## Selecting, from crystals of three elements, a crystal of given longitudinal speed of sound

This section searches 10 crystals of three elements for one whose longitudinal speed of sound equals 4.9 km/s, allowing a deviation of 0.2 km/s. Each candidate is calculated separately in MACE with MACE-MPA-0. The volume per atom of each candidate is known from earlier calculations and is listed in the following table.

```
candidate          volume per atom (Å³)
LiAlS2 (P3m1)                    20.095
Si3Sn3Pb4 (Cm)                   32.375
Sc3AuRu2 (P4/mmm)                17.561
HfW3Si5 (Cm)                     14.800
CaMgO4 (P2_1/c)                  11.559
NiIrRu2 (P3m1)                   13.376
TiTaRu2 (Heusler)                15.174
PbBiO2 (P6_3/mmc)                20.282
Nb2Co3Ag (R-3m)                  14.064
Si18GeSn (Cm)                    21.264
```

As earlier results for crystals of three elements show, those with a larger volume per atom mostly have a lower longitudinal speed of sound, and this relationship informs the order in which candidates are examined. For PbBiO2, the first crystal considered, the longitudinal speed of sound comes out as 3.4 km/s. To raise the result, a candidate with a smaller volume per atom is selected, namely Nb2Co3Ag (14.064 Å³). It yields 5.2 km/s. A straight line through the last two results places the target at a volume per atom of about 15.100 Å³. Of the remaining candidates, TiTaRu2 comes nearest, with 15.174 Å³, and it gives 5.0 km/s. The deviation from the target lies within the tolerance. This crystal is accordingly the one sought, found after three runs.